This section describes a search over 14 crystals that contain tantalum. The target is a formation energy of -2.491 eV/atom, with a tolerance of 0.100 eV/atom, and each formation energy is computed with MACE-MPA-0 in MACE, one candidate at a time. From earlier calculations, the mean nearest-neighbour distance of each candidate is already known. The values are listed below.

| candidate | mean nearest-neighbour distance (Å) |
|---|---|
| TaNb3P4 (Pmmm) | 2.462 |
| TaCo2Cu (P3m1) | 2.515 |
| ZrHfTa2Nb2N6 (Cm) | 2.204 |
| ScTaSn2O6 (Amm2) | 2.013 |
| Lu2TaN3O (Immm) | 2.036 |
| TaAlW4Mo2 (P4/mmm) | 2.749 |
| LuTaO4 (P1) | 1.975 |
| TaCrMo2N4 (P3m1) | 2.151 |
| TaInO4 (P2/c) | 1.982 |
| ScTaO4 (C2/c) | 1.952 |
| Ta3Nb3Sn2 (Pmm2) | 2.729 |
| TaWSi2 (Pmc2_1) | 2.487 |
| TiTa2Ru3 (P4/mmm) | 2.704 |
| Ta2Ni3Ru2Si8 (R3m) | 2.407 |

Earlier results suggest a useful rule for crystals that contain tantalum: those with a larger mean nearest-neighbour distance mostly have a higher formation energy. The search followed this rule.

The first candidate is Ta3Nb3Sn2, and its formation energy comes out as -0.131 eV/atom. Too high, so we move to a smaller mean nearest-neighbour distance. The candidate TaCrMo2N4 has 2.151 Å and gives -0.568 eV/atom. Since the value is too high, the next choice is ScTaO4, with a smaller mean nearest-neighbour distance of 1.952 Å. Its result is -3.304 eV/atom. The next candidate is chosen with a straight line through the last two results, which meets the target at a mean nearest-neighbour distance of about 2.011 Å. This is closest to ScTaSn2O6 (2.013 Å), which gives -2.480 eV/atom. Since this crystal meets the target, we stop here.